For Ti4CN3 (Pmmm), the biaxial strain in the (001) plane yielding a density of 5.222 g/cm³ to within 0.020 g/cm³ is sought. MACE-MPA-0 calculations with MACE are used for this purpose. The accessible settings were limited to 0, +1.5, +3 and +4.5 %, and no intermediate values were considered.

The first run, at 0 %, gives 5.287 g/cm³.

The value obtained so far was too high. Since stretching a crystal usually lowers its density, the search was moved to +1.5 %, where 5.173 g/cm³ was obtained.

No setting meets the tolerance. The neighbouring settings 0 % and +1.5 % give results either side of the target of 5.222 g/cm³, but neither lies close enough. The nearer is +1.5 %, with 5.173 g/cm³, and a straight line between the two results reaches 5.222 g/cm³ at about +0.9 %.